# Setting the density of RbCl (rock salt) through the pressure

The pressure is sought at which the density of RbCl (rock salt) reaches 3.021 g/cm³, within 0.010 g/cm³. This is answered by calculations with PBEsol in VASP. Only the settings 0, 0.5, 1 and 2 GPa are available for runs.

First, 2 GPa is tried. It gives 3.149 g/cm³.

The present value is too high. The side to search is set by a known relation: pressure raises the density. Accordingly 1 GPa is used. It yields 3.021 g/cm³.

With this, the tolerance is met after two runs. No further runs are made.